Which of these 10 crystals that contain silicon has a band gap of 1.839 eV, within 0.200 eV? We find out by running HSE06@PBE in GPAW on one candidate at a time. The geometry comes from another method: we relax each crystal structure with PBEsol before computing anything else. Here is the mean atomic mass for all the candidates, known before we begin:

| candidate | mean atomic mass (u) |
|---|---|
| ZnSiAs2 (I-42d) | 60.83 |
| Mg2Si2AsP3 (C2) | 34.08 |
| Si7Ge (P-43m) | 33.65 |
| Si3CO8 (C2) | 18.69 |
| SiGeO4 (P1) | 27.45 |
| Ca2SiO4 (P-3m1) | 24.61 |
| SiGeC2O8 (P1) | 21.06 |
| SiGe2CN4O2 (P1) | 27.34 |
| Si3Sn (R3) | 50.74 |
| K8Si3SnO12 (Pm) | 29.49 |

Earlier results for crystals that contain silicon show that those with a higher mean atomic mass mostly have a smaller band gap. We use that to pick which candidate to try. First up is Ca2SiO4. It comes out at 6.023 eV. Since we're above the target, we try Si3Sn, with its higher mean atomic mass of 50.74 u. It gives 0.861 eV. Too low. We move to a lower mean atomic mass and take Mg2Si2AsP3, whose mean atomic mass is 34.08 u. It gives 1.861 eV. Here we find it: this is the crystal we are after.